### Determining the biaxial strain in the (0001) plane needed for a given mean nearest-neighbour distance of InSb (wurtzite)

This section shows how the biaxial strain in the (0001) plane needed for a mean nearest-neighbour distance of 2.82 Å in InSb (wurtzite) can be found by calculation. We accept a deviation of 0.01 Å and use r2SCAN in VASP. The calculations can be carried out only at the following settings: -2, -1, 0, +1 and +2 %.

At 0 %, the calculated value is 2.84 Å. The value so far is too high. We know that stretching a crystal usually moves its atoms apart, so the next setting to try is -1 %. It gives 2.82 Å. This lies within the tolerance, and we stop the search at this point.